Finding the right thickness of a film with (010) faces for the surface energy of TiPtSi (Pnma)

Our aim was to tune the thickness of a film with (010) faces until the surface energy of TiPtSi (Pnma) came within 0.01 J/m² of 2.37 J/m². All runs were done in the unnamed code with PBEsol. The calculations could be done at 3.8, 5.7, 7.6 and 9.4 Å only.

At 5.7 Å, the result is 2.53 J/m².

The result is too high. With only one point the direction is unclear, so we checked 9.4 Å as well: 2.56 J/m².

The direction was wrong. On the other side, at 3.8 Å, the result is 2.37 J/m².

That is within the tolerance, so the search stops here.